Here the task is to tune the pressure until the band gap of TiO2 (Fd-3m) is 3.299 eV, within 0.010 eV. The runs are done with PBE in VASP 6.6.1. The settings you can choose from are 0, 1.5, 3 and 4.5 GPa, and nothing in between can be run.

At 0 GPa, the first calculation gives 3.230 eV.

Our first run sat at the end of the range of settings, and its value came out too low. Only settings on one side remain, so we try 3 GPa next, which gives 3.363 eV.

Drawing a straight line through the last two results, we expect the target at about 1.6 GPa. We run at the closest available setting, 1.5 GPa, and get 3.298 eV.

We are within the tolerance now, so the search stops here after three runs.